At which biaxial strain in the (0001) plane does the minimum direct gap of Zn3Cd2SeS4 (R3m) come to 0.574 eV? The tolerance is 0.010 eV. Runs are done with PBEsol in VASP. Calculations can be done for -3.6, -2.4, -1.2 and 0 % and for no other settings.

The first run is at -3.6 %. It gives 0.458 eV. Run one was at an extreme setting. The value was below the target. Only one direction is left to search. -1.2 % was tried next. Result: 0.659 eV. Drawing a straight line through the two latest runs points to about -2.2 %. So the next run is at -2.4 %, which gives 0.572 eV. This is close enough. The search is complete after three runs.